The question is at which biaxial strain in the (0001) plane the minimum direct gap of HfSiC2 (P6_3mc) reaches 1.055 eV, within 0.005 eV. This can be answered with calculations using PBE in VASP 6.6.1. Runs can be set up at -0.8, 0, +0.8 and +1.6 %, but not at any setting other than these.

The first calculation is at +1.6 % and yields 1.143 eV. At an end of the range, the first value was too high. There is nothing further out to try, so the search steps inward to +0.8 %, where the value is 1.111 eV. A linear estimate based on the last two runs suggests -0.60 %. The closest setting is -0.8 %, and the calculation there gives 1.052 eV. That is within tolerance of the target, so the search stops here.